## Finding the pressure that gives AlCr2C (P6_3/mmc) its wanted density

Which pressure gives AlCr2C (P6_3/mmc) a density of 5.59 g/cm³, within 0.02 g/cm³, is the question here, and calculations with PBEsol in the unnamed code settle it. Runs are available at -2, -1, 0, 0.3, 0.7, 1.5, 3, 5 and 10 GPa and at no other settings.

The search starts at 0 GPa, where the result is 5.50 g/cm³. The current result is too low, and pressure raises the density. The next run therefore uses 0.3 GPa and yields 5.51 g/cm³. From the last two runs, a linear estimate gives about 2.70 GPa. The nearest setting we can use is 3 GPa, which yields 5.58 g/cm³. The value now falls within the tolerance, which ends the search after three runs.